The question here is which strain along [110] under uniaxial stress gives AlAs (zinc blende) a density of 3.946 g/cm³, within 0.004 g/cm³. We calculate the density with GFN1-xTB, using tblite. Our runs are limited to the settings -3, -1.5, 0, +1.5 and +3 %.

At 0 %, our first run yields 3.897 g/cm³. So far the result is too low. We know that stretching a crystal usually lowers its density. This points to −1.5 %, which yields 3.921 g/cm³. A linear estimate from the last two points puts the target at about −3.1 %. The closest setting available is −3 %, and it yields 3.948 g/cm³. At −3 % we obtain 3.948 g/cm³, which matches the target of 3.946 g/cm³ within the tolerance, after three runs in total.